My question here is which of 8 crystals of space group R-3m reaches a maximum zone-centre phonon frequency without LO shift of 234.11 cm⁻¹, with a tolerance of 4.00 cm⁻¹. I answered it by calculating candidates one after another with PET-OMat-S in UPET 0.3.1.

The following table summarises the mean nearest-neighbour distance of each candidate, taken from calculations carried out earlier.

```json
[
  {"candidate": "CoNiW4", "mean nearest-neighbour distance (Å)": 2.40},
  {"candidate": "Ta2Re3", "mean nearest-neighbour distance (Å)": 2.74},
  {"candidate": "CoCuS2", "mean nearest-neighbour distance (Å)": 2.35},
  {"candidate": "CrAgSe2", "mean nearest-neighbour distance (Å)": 2.65},
  {"candidate": "KYO2", "mean nearest-neighbour distance (Å)": 2.44},
  {"candidate": "Zn2Cu5", "mean nearest-neighbour distance (Å)": 2.58},
  {"candidate": "TiNbAl2Co4", "mean nearest-neighbour distance (Å)": 2.53},
  {"candidate": "LiSbTe2", "mean nearest-neighbour distance (Å)": 3.05}
]
```

For crystals of space group R-3m, previous results indicate that the maximum zone-centre phonon frequency without LO shift is mostly lower when the mean nearest-neighbour distance is larger. This tells me which candidate to take next. A first calculation, for CoCuS2, gives 295.44 cm⁻¹. This is too high, so I turned to a crystal with a larger mean nearest-neighbour distance: TiNbAl2Co4, whose mean nearest-neighbour distance is 2.53 Å. It gives 322.94 cm⁻¹. Contrary to expectation, TiNbAl2Co4 moves the result away from the target. The mean nearest-neighbour distance is thus only a partial guide, but I keep to the search. As the value is too high, I went on to Ta2Re3, whose mean nearest-neighbour distance of 2.74 Å is larger. The calculation gives 191.03 cm⁻¹. The straight line through the previous two points meets the target at a mean nearest-neighbour distance near 2.67 Å. I chose CrAgSe2, at 2.65 Å, as the nearest remaining candidate and found 233.55 cm⁻¹. With this, I have found the crystal sought. The search took four runs.